Among 10 crystals that contain silicon, I searched for a minimum direct gap of 3.41 eV within 0.10 eV, running AM05 in VASP for one candidate at a time. Structures were not relaxed at this level but taken from a PBE relaxation.

The mean atomic mass of each candidate is already known:

| candidate | structure | mean atomic mass (u) |
|---|---|---|
| TiSiC2 | Cm | 25.0 |
| TiSiO4 | Cmmm | 23.3 |
| RuSi | P2_13 | 64.6 |
| Si6GeC7 | R3m | 23.2 |
| HfSiTe4 | Cmc2_1 | 119.5 |
| SiGeO4 | P2_1/c | 27.5 |
| Si2GeN4 | Pm | 26.4 |
| TiSi2O6 | C222 | 22.2 |
| YNbSi2O8 | I-4 | 30.5 |
| La2Si3N4O3 | P-42_1m | 38.8 |

In crystals that contain silicon, the mean atomic mass and minimum direct gap have mostly moved in opposite directions in earlier results: a higher mean atomic mass, a smaller minimum direct gap. That is used to pick the next candidate. I started with HfSiTe4. Result: 0.54 eV. Too low, so next a crystal with a lower mean atomic mass: RuSi (64.6 u), which gives 0.31 eV. RuSi goes the wrong way relative to the trend. Mean atomic mass alone does not decide the outcome. Since the value is too low, a lower mean atomic mass is needed. TiSi2O6, with 22.2 u, gives 4.10 eV. A linear estimate through the last two runs gives about 29.9 u in mean atomic mass. The closest candidate not yet run is YNbSi2O8, at 30.5 u. It gives 2.72 eV. From a straight-line estimate the target should lie at a mean atomic mass of about 26.3 u. Next is Si2GeN4 (26.4 u), giving 3.47 eV. That is close enough to 3.41 eV to be within the tolerance, so this crystal is the one sought.